Picking a crystal by its minimum direct gap from films with (010) faces that contain sulfur

Among 9 films with (010) faces that contain sulfur, we want one whose minimum direct gap comes to 2.61 eV, within 0.08 eV. The calculations use PBEsol in the unnamed code, one candidate at a time. From earlier calculations we already know the mean nearest-neighbour distance of each candidate. Here they are:

```
candidate          crystal structure                   film  mean nearest-neighbour distance (Å)
Ga4CdBi4S(010)                   R3m                  6.6 Å                                 2.62
KCSN(010)                       Pbcm                  6.6 Å                                 1.68
CdSbS2Br(010)                   C2/m                  3.9 Å                                 2.51
Pb3Se2S(010)                    Immm                  6.0 Å                                 2.75
Pb7Se2S5(010)                   C2/m                  8.5 Å                                 2.74
Ga10Hg5Se6S4(010)                  –  9 Å, S at the surface                                 2.48
Cd4PbS5(010)                    C2/m                  7.8 Å                                 2.55
InBiS2(010)                   P2_1/m                 11.1 Å                                 2.58
Cd4Se3S(010)                      Cm                  4.3 Å                                 2.50
```

We can use a trend seen in earlier results for films with (010) faces that contain sulfur. Those with a larger mean nearest-neighbour distance mostly have a smaller minimum direct gap, which tells us where to look.

We begin with Pb7Se2S5(010), and the result is 0.51 eV.

The value is below the target. We move to a smaller mean nearest-neighbour distance and pick Ga10Hg5Se6S4(010), with 2.48 Å, which gives 0.95 eV.

Too low. So we look for a smaller mean nearest-neighbour distance and choose KCSN(010), at 1.68 Å. Its result is 4.33 eV.

Here the search comes to an end without a hit. To see why, look at the range: based on what we have computed and the rule behind the search, the mean nearest-neighbour distance should sit between 1.68 Å and 2.48 Å. Every candidate still left lies outside it. Of the crystals we did compute, Ga10Hg5Se6S4(010) came closest, with 0.95 eV.